To find a crystal among 10 crystals of space group Cmc2_1 whose band gap equals 1.833 eV within 0.100 eV, we calculated the band gap candidate by candidate using GLLB-SC in GPAW. Prior to these calculations, the crystal structures were relaxed with PBEsol.

The mean atomic mass of each candidate is already known and is listed in the following table.

```json
[
  {"candidate": "Ga3AsP2", "mean atomic mass (u)": 57.7},
  {"candidate": "BaCa2As2", "mean atomic mass (u)": 73.5},
  {"candidate": "K2S3", "mean atomic mass (u)": 34.9},
  {"candidate": "Si2SnC3", "mean atomic mass (u)": 35.2},
  {"candidate": "Li2SnO3", "mean atomic mass (u)": 30.1},
  {"candidate": "Ga2InN3", "mean atomic mass (u)": 49.4},
  {"candidate": "AlGa2N3", "mean atomic mass (u)": 34.7},
  {"candidate": "K2Se3", "mean atomic mass (u)": 63.0},
  {"candidate": "Ga2O3", "mean atomic mass (u)": 37.5},
  {"candidate": "YAl2N3", "mean atomic mass (u)": 30.8}
]
```

Since earlier results for crystals of space group Cmc2_1 show that a smaller band gap is mostly found where the mean atomic mass is higher, the search was directed accordingly.

The initial calculation, for Li2SnO3, gives 4.548 eV. This is above the target, so we turned to a crystal with a higher mean atomic mass, namely Ga3AsP2 (57.7 u), which gives 1.917 eV. With agreement within the tolerance, this crystal is the one sought, found after two runs.